Searching crystals of space group I4_1/amd for a given effective electron mass

We are looking among 10 crystals of space group I4_1/amd for one with an effective electron mass of 0.32 mₑ, give or take 0.04 mₑ. Each candidate is calculated separately with PBEsol in VASP. The table shows the band gap of every candidate, taken from earlier calculations.

| candidate | band gap (eV) |
|---|---|
| CaMoO4 | 3.7 |
| KScO2 | 2.6 |
| LaVO4 | 3.0 |
| NaScO2 | 3.5 |
| LiInO2 | 1.9 |
| CsReO4 | 4.2 |
| YAlN2 | 1.0 |
| LiYO2 | 4.3 |
| LiScO2 | 3.9 |
| LuInN2 | 1.1 |

For crystals of space group I4_1/amd, earlier results point to a pattern: when the band gap is larger, the effective electron mass is mostly larger as well. We choose candidates with that in mind.

1. For LiScO2, the first candidate, the effective electron mass is 0.68 mₑ.
2. Since that is too high, we choose LaVO4, with a smaller band gap of 3.0 eV, and obtain 1.19 mₑ.
3. The result for LaVO4 moved away from the target, against the rule of thumb, so band gap is not all that counts. We continue. Since that is too high, we choose LuInN2, with a smaller band gap of 1.1 eV, and obtain 0.14 mₑ.
4. The result falls short, so we pick LiInO2, whose band gap is larger at 1.9 eV. We get 0.29 mₑ.

This is the crystal we were after, found after four runs.